### Finding the pressure at which InCu2Au (F-43m) reaches a target change in volume per atom

We sought the pressure at which the change in volume per atom of InCu2Au (F-43m) reaches −8.828 %, within 0.300 %, using PBEsol calculations in SIESTA. Within this study, runs can be made at 4, 8, 12 and 16 GPa and at no other setting.

The first run, at 12 GPa, gives −6.858 %. A second run at 8 GPa, made because the first value was too high and the direction not yet known, yields −4.937 %.

At 16 GPa, the setting closest to the linear estimate of 16.1 GPa, the result is −8.645 %. No further settings were tried, as this value falls within the tolerance. The search thus required three runs.